**Searching crystals of four elements for a set minimum direct gap**

We searched 11 crystals of four elements for a minimum direct gap of 1.72 eV within 0.20 eV, running HSE06 in VASP on one candidate at a time. All structures had first been relaxed with PBE. Each candidate's mean atomic mass, known beforehand, is listed here.

```
candidate    structure  mean atomic mass (u)
HfSi2GeO8        I-4m2                  36.3
ScTaPb2S6        Fm-3m                  83.3
BaCaRe2H18       P-3m1                  25.8
ScAlGaN3          Imm2                  30.6
Li2TiCu2S4       I-42m                  35.2
MgZn3HgS5          R3m                  58.1
LaLuSc2O6          R32                  50.0
B3SbAsP           P3m1                  43.3
Cs4NbBiCl12      P-3m1                  69.9
La2YAlO6           R-3                  49.0
Ga3InAsP3         P3m1                  61.5
```

In earlier results for crystals of four elements, the minimum direct gap was mostly smaller when the mean atomic mass was higher. The candidates were chosen with this in mind.

1. For the first candidate, HfSi2GeO8, the minimum direct gap came out as 2.86 eV.
2. This was too high, so the next candidate had a higher mean atomic mass: La2YAlO6, at 49.0 u. It gave 6.23 eV.
3. Against the rule, the result for La2YAlO6 was further from the target. Factors other than the mean atomic mass played a part, and the search went on. To bring the value down, we picked ScTaPb2S6, with a higher mean atomic mass of 83.3 u, and obtained 0.81 eV.
4. The value fell short of the target, so we moved to a lower mean atomic mass and took Cs4NbBiCl12 (69.9 u), which gave 1.68 eV.

That matched the target of 1.72 eV, so the search stopped after four runs.